This search covers 10 crystals of space group P2/m. The goal is a Fermi velocity of 6.3 ×10⁵ m/s within 0.1 ×10⁵ m/s, and we calculate candidates one at a time using PBE in GPAW.

We already have the mean nearest-neighbour distance for all candidates from earlier calculations. Here they are:

| candidate | mean nearest-neighbour distance (Å) |
|---|---|
| TaWMo2 | 2.7581 |
| AgW3 | 2.6811 |
| Ni3Pt | 2.4999 |
| TaNbRe2 | 2.7518 |
| RuW3 | 2.7041 |
| MnFe3 | 2.4331 |
| Cu3Pt | 2.5274 |
| MnFe2Ni | 2.4732 |
| ZrW2Mo | 2.7631 |
| Ti2RuMo | 2.6113 |

For crystals of space group P2/m, earlier calculations suggest that the mean nearest-neighbour distance and the Fermi velocity tend to rise together: a larger mean nearest-neighbour distance mostly means a higher Fermi velocity. That guides which candidate to try.

First up is TaWMo2, with a Fermi velocity of 7.3 ×10⁵ m/s. Being too high, this points towards a smaller mean nearest-neighbour distance. The candidate AgW3, with a mean nearest-neighbour distance of 2.6811 Å, gives 3.7 ×10⁵ m/s. Following a straight line through the two latest results, we aim for a mean nearest-neighbour distance of about 2.7367 Å. That points to TaNbRe2 (2.7518 Å), which gives 6.2 ×10⁵ m/s. This crystal meets the requirement, which finishes the search after three runs.